At which biaxial strain in the (010) plane does the volume per atom of Al3CoNiCu (Pm) come to 11.889 Å³, within 0.009 Å³? The search answers this with PBEsol calculations in VASP. Calculations are available only at -2.25, -1.5, -0.75 and 0 %.

A first calculation at 0 % yields 11.952 Å³. A result that is too high calls for a change of setting. The change is chosen because stretching a crystal usually gives it more volume. −0.75 % is taken next. It yields 11.890 Å³. This value is close enough to the target. The search is complete.